For InI (single layer), the task is to locate the biaxial strain in its plane that gives a film height of 3.525 Å, with a tolerance of 0.010 Å. The runs are done with PBEsol in SIESTA 5.4.2. It is worth keeping in mind that the runs are limited to a fixed set of settings, namely -1.6, -0.8, 0, +0.8 and +1.6 %.

At −0.8 %, the starting point, the result is 3.590 Å. This value lies above the target. One run alone does not tell us in which direction to go, so we try 0 % next and obtain 3.532 Å. This is within the tolerance of the target, so the search ends here.